We searched for the strain along [001] under uniaxial stress that brings the mean nearest-neighbour distance of W (bcc) to 2.7336 Å within 0.0005 Å, using r2SCAN in the unnamed plane-wave code. The calculations are limited to -3, -2, -1 and 0 %.

First result: 2.7440 Å, at 0 %.

The value so far is too high. Since stretching a crystal usually moves its atoms apart, the next setting is -1 %, which gives 2.7405 Å.

A straight line through the last two runs reaches the target near -3.0 %. The nearest available setting, -3 %, gives 2.7335 Å.

The target, 2.7336 Å, is met within tolerance, and the search ends.